We seek a crystal among 13 crystals with the wurtzite structure with a lattice parameter c of 6.672 Å, within 0.100 Å. The lattice parameter c is computed for one candidate at a time. The calculations use PET-OMat-S in UPET 0.3.1. The following table shows the mean atomic mass for each candidate. These values are known in advance.

| candidate | mean atomic mass (u) |
|---|---|
| ZrS | 61.64 |
| InN | 64.41 |
| CdSb | 117.09 |
| BAs | 42.87 |
| GaN | 41.87 |
| SnC | 65.36 |
| CuI | 95.22 |
| VSe | 64.96 |
| AlN | 20.49 |
| MnSe | 66.95 |
| WN | 98.92 |
| CdO | 64.20 |
| BeS | 20.54 |

We limit the rule to crystals with the wurtzite structure. For these, earlier results show that a higher mean atomic mass mostly means a larger lattice parameter c. The next candidate is chosen accordingly.

1. GaN is calculated first. Its lattice parameter c is 5.241 Å.
2. The value falls short of the target. We pick a higher mean atomic mass. CuI has 95.22 u and yields 7.025 Å.
3. Too high. The next candidate needs a lower mean atomic mass. We take MnSe, at 66.95 u. The result is 6.849 Å.
4. Draw a straight line through the last two points. It meets the target near a mean atomic mass of 38.52 u. BAs is closest, at 42.87 u, and yields 5.614 Å.
5. A linear estimate asks for a mean atomic mass of about 63.50 u. Of the remaining crystals, CdO is nearest, with 64.20 u. This gives 5.810 Å.
6. The value is too low. We choose SnC, whose mean atomic mass is higher, at 65.36 u. It returns 5.868 Å.

The search ends without a match. The results so far and the search rule place the wanted crystal at a mean atomic mass between 65.36 u and 66.95 u. None of the untried candidates lies in that range. The closest result is that of MnSe, at 6.849 Å.